To find which of 12 crystals of space group Cm that contain sulfur came to an effective hole mass of 2.182 mₑ, within 0.060 mₑ, candidates were calculated singly in the unnamed code with r2SCAN+rVV10.

The minimum direct gap of each candidate, known from earlier calculations, was as follows.

```
candidate     minimum direct gap (eV)
W2Mo2Te5Se2S                    1.034
W4Te5S3                         1.159
LaTa2AlS8                       1.231
W4S3O5                          1.480
Sn4Se3S5                        1.394
PtSn2Se3S3                      1.448
In6Se5S                         0.860
Ge7SnS8                         1.287
WMo3Te5S3                       0.842
LaLuTa2S8                       0.864
LaScTa2S8                       1.092
LaYTa2S8                        0.749
```

The search was guided by a trend seen earlier for crystals of space group Cm that contain sulfur: where the minimum direct gap was larger, the effective hole mass was mostly smaller.

W4Te5S3 was calculated first. Its effective hole mass was 1.464 mₑ. A candidate with a smaller minimum direct gap was needed because the result was too low. LaLuTa2S8, with 0.864 eV, gave 2.040 mₑ. The straight line through the last two points reached the target at a minimum direct gap near 0.791 eV. The next candidate was therefore LaYTa2S8, whose minimum direct gap is 0.749 eV. It gave 2.216 mₑ. This crystal matched the target of 2.182 mₑ, and the search was ended after three runs.